At which biaxial strain in the (001) plane does the in-plane stress of Mg2ZnCdO4 (Pm) reach 1.47 GPa, within 0.30 GPa? We answer this with PBEsol calculations in VASP 6.6.1. Only the settings -2, -1, +1 and +2 % are available, so the search is limited to these values.

At -1 %, the first result is -1.50 GPa. Our value is too low, and more stretching needs more tensile stress. The search therefore moves to +2 %, where we get 3.02 GPa. A linear estimate based on the last two runs gives +1.0 %. Next is +1 %, the closest available setting, with a result of 1.50 GPa. The value lies within the tolerance of the target, so no further runs are needed.